For Zr2HfO6 (C2), the goal is a uniaxial stress of -0.9 GPa, with a tolerance of 0.1 GPa. The setting to vary is the strain along [100] under uniaxial stress, and each run is a PBE calculation in CP2K. The available runs cover -2.4, -1.2, +1.2 and +2.4 % and nothing in between.

A first run at +1.2 % returns 0.5 GPa. So far the result is too high, and more stretching needs more tensile stress. That points the search toward -1.2 %, where the value becomes -0.5 GPa. A linear estimate based on the last two runs lands at about -2.2 %, so the next run uses -2.4 %, the nearest available setting. It gives -0.9 GPa. The value meets the target of -0.9 GPa within the tolerance. The search is complete after three runs.

Listed below, in order of execution, are the runs that the text has just walked through.

```
strain (%),uniaxial stress (GPa)
1.2,0.5
-1.2,-0.5
-2.4,-0.9
```